## SiSn (wurtzite): pressure required for a target density

At what pressure does the density of SiSn (wurtzite) come to 4.698 g/cm³, within 0.010 g/cm³? This is settled by calculations with GFN1-xTB in tblite. No settings other than 0, 1, 2 and 4 GPa were accessible to the calculations.

The initial run at 0 GPa yields 4.432 g/cm³.

The result is too low, and because pressure raises the density, the search moves to 1 GPa, where the value is 4.500 g/cm³.

By a linear estimate from the last two runs, the target lies at about 3.9 GPa. The nearest setting, 4 GPa, yields 4.696 g/cm³.

The result meets the target of 4.698 g/cm³ within the tolerance, so the search stops here.